Which of 11 films that contain antimony has a maximum atomic spin moment of 3.62 μB, within 0.06 μB? To answer this, candidates are calculated one after another with PBEsol in Quantum ESPRESSO.

Earlier calculations give the following values of density of states near the Fermi level for the candidates.

```
candidate,crystal structure,film,DOS within 0.2 eV of the Fermi level (states/eV per atom)
MnNiSb(110),half-Heusler,10.3 Å,0.3
CrPdSbP(10-10),–,"7 Å, P at the surface",0.6
NaFe2Sb2(100),I4/mmm,5.2 Å,0.5
Ca3Co6Sb2As4(101),–,"11 Å, Sb at the surface",0.8
FeSb(10-10),NiAs type,10.3 Å,1.2
CrSb(10-10),NiAs type,10.3 Å,0.5
MnCoSb4(110),P2/m,11.4 Å,0.6
CrPtSb2(10-10),P-3m1,14.3 Å,0.5
CrPdSb2(10-10),P-3m1,7.1 Å,0.6
BaMn2SbP(101),–,"7 Å, Sb at the surface",0.8
CrPdSiSb(10-10),–,"7 Å, Si at the surface",0.6
```

Earlier results for films that contain antimony show that those with a higher density of states near the Fermi level mostly have a smaller maximum atomic spin moment. This was used to guide the choice of the next candidate.

NaFe2Sb2(100) is calculated first, with a result of 2.43 μB.

The result is below the target, so we choose a crystal with a lower density of states near the Fermi level, namely MnNiSb(110) (0.3 states/eV per atom). It gives 3.60 μB.

This crystal is therefore the one the search was looking for.